Tuning the lattice parameter a of V3Si (Pm-3n) by pressure

At which pressure does V3Si (Pm-3n) have a lattice parameter a of 4.702 Å, within 0.005 Å? This is determined with PET-OMat-S calculations in UPET. The answer must come from runs at 0, 3, 6, 9 and 12 GPa, since these are the only settings that can be computed.

The search begins at 6 GPa, with a result of 4.652 Å.

Pressure usually shortens the lattice parameters. As the value is too low, 3 GPa is the next setting to try. It gives 4.676 Å.

A linear estimate from the last two runs puts the target at about -0.2 GPa. The run at 0 GPa, the closest setting, gives 4.702 Å.

That meets the target within the tolerance. The search stops here after three runs.